A prescribed strain normal to the plane for Al2AsP (R3m) and the biaxial strain in the (0001) plane required to reach it

The biaxial strain in the (0001) plane at which the strain normal to the plane of Al2AsP (R3m) attains 1.36 %, to within 0.10 %, is to be determined. For this purpose, calculations are carried out with PBEsol using VASP. The settings open to calculation are restricted to -2.4, -1.2, +1.2 and +2.4 %.

The first run, at +1.2 %, gives -0.65 %.

Because the current result is too low and a crystal that is stretched in a plane usually gets thinner across it, the search proceeds to -2.4 %. The value found there is 1.37 %.

The tolerance is thereby met, and no further runs are needed.

If the runs are interpolated, exactly 1.36 % corresponds to about -2.38 %.